## A prescribed mean nearest-neighbour distance for CsPbBr3 (cubic perovskite) and the share of Pb replaced by Sn required to reach it

The aim is to find the share of Pb replaced by Sn that brings the mean nearest-neighbour distance of CsPbBr3 (cubic perovskite) to 3.136 Å, within 0.006 Å. This is done by a sequence of calculations with vdW-DF-C09 in SIESTA. The settings open to calculation are restricted to 0, 33.3, 66.7 and 100 %.

At 66.7 %, the first run yields 3.106 Å. Because the value is too low and the direction of the required change is not yet known, a second calculation is performed at 100 %. The result is 3.100 Å. Since the last step led away from the target, the direction is reversed and the run is made at 33.3 %. The result is 3.123 Å. The change was in the right sense but insufficient. A run further on, at 0 %, follows and yields 3.152 Å. Although the results for the neighbouring settings 0 % and 33.3 % lie on either side of the target of 3.136 Å, both fall outside the tolerance. The best available result is therefore that for 33.3 %, namely 3.123 Å. If the result is assumed to vary linearly between 0 % and 33.3 %, the target corresponds to about 18 %.